I ask at which strain along [1-100] under uniaxial stress the density of ZrHf4CN4 (R3m) reaches 11.99 g/cm³, within 0.01 g/cm³, and answer it with PBE calculations in VASP 6.6.1. Only the settings -1.2, 0, +1.2 and +2.4 % are open to calculation.

The first run, at -1.2 %, gives 12.20 g/cm³. Because stretching a crystal usually lowers its density, a value that is too high tells me which side to search. I choose 0 % and obtain 12.13 g/cm³. A linear estimate from the last two runs puts the target near +2.4 %. I run at +2.4 %, the closest available setting, and get 11.99 g/cm³. This meets the target of 11.99 g/cm³ within the tolerance, so no further run is needed.